Matching a required formation energy among crystals that contain niobium

A formation energy of -0.520 eV/atom, within 0.100 eV/atom, is the target for a search among 12 crystals that contain niobium. The calculations use PBE in VASP, one candidate after another.

Earlier calculations give the mean nearest-neighbour distance of each candidate:

| candidate | structure | mean nearest-neighbour distance (Å) |
|---|---|---|
| TiNbVN3 | P-6m2 | 2.14 |
| Ta3NbAs6P2 | Cm | 2.59 |
| TaNb2V2N5 | R3m | 2.14 |
| TaNb4C5 | Amm2 | 2.27 |
| Nb2CrSi6 | C222 | 2.52 |
| Na2NbCuO4 | P-6m2 | 2.03 |
| Ba2NbSbO6 | Amm2 | 2.09 |
| Ba4TaNbAl2O12 | I4/mmm | 2.15 |
| Hf3TiNb2N6 | C2/m | 2.20 |
| K3Nb2SbO9 | P4/mmm | 2.18 |
| TiNbAlMo | F-43m | 2.78 |
| YMg2NbO6 | Cc | 1.97 |

The search is guided by a trend seen in earlier results for crystals that contain niobium: where the mean nearest-neighbour distance is larger, the formation energy is mostly higher as well.

The search starts with Ba4TaNbAl2O12, which gives -2.908 eV/atom.

This is too low, so the next candidate has a larger mean nearest-neighbour distance: Ta3NbAs6P2, at 2.59 Å. It gives -0.521 eV/atom.

Ta3NbAs6P2 meets the target with -0.521 eV/atom, after two runs.